# Which of the crystals of space group Pm has the wanted bulk modulus

One at a time, 16 crystals of space group Pm are calculated with MACE-MPA-0 in MACE until one has a bulk modulus of 170.7 GPa, within 5.0 GPa. Earlier calculations give the volume per atom of each candidate, as listed below.

```
candidate     volume per atom (Å³)
TaNb2VC2N2                  10.758
Al2InBSb2AsP                24.158
ZrSi3Ge2N8                  12.262
Pd4SiGe3                    15.986
Co2PdPtSi3Ge                13.697
MgZnCd2S3O                  22.002
MnCo2Pd5                    14.400
VNi3Si4                     12.520
Si5Ge3                      21.387
InCu3Ag2Sn2                 18.768
GaIn3Sb3P                   32.040
Ga7SbAs8                    24.555
Al4In4SbAs7                 26.986
HfTaSiGe                    16.655
Si2SnN4                     12.423
Si5PbN8                     11.582
```

In earlier results for crystals of space group Pm, the bulk modulus was mostly lower where the volume per atom was larger. This rule, limited to crystals of space group Pm, informs the selection.

1. For Si5Ge3, the first candidate, the bulk modulus is 79.6 GPa.
2. Since the value is too low, Co2PdPtSi3Ge is chosen for its smaller volume per atom of 13.697 Å³. Its result is 168.8 GPa.

This is the crystal that was looked for, so the search ends here.